At which strain along [11-20] under uniaxial stress does ZrCo3B2 (P6/mmm) reach a volume per atom of 10.219 Å³, within 0.006 Å³? We determine this by r2SCAN calculations with the unnamed plane-wave code. In this protocol, the allowed settings are fixed to -1, 0, +1 and +2 %. Intermediate settings cannot be run.

The starting point is 0 %, with a result of 10.144 Å³.
Known from physics: stretching a crystal usually gives it more volume. With the current value too low, the search moves to +1 % and obtains 10.182 Å³.
Drawing a straight line through the last two results, we expect the target near +2.0 %. The closest setting we can use is +2 %. It gives 10.221 Å³.
With this, the target of 10.219 Å³ is met within the tolerance, and the search stops.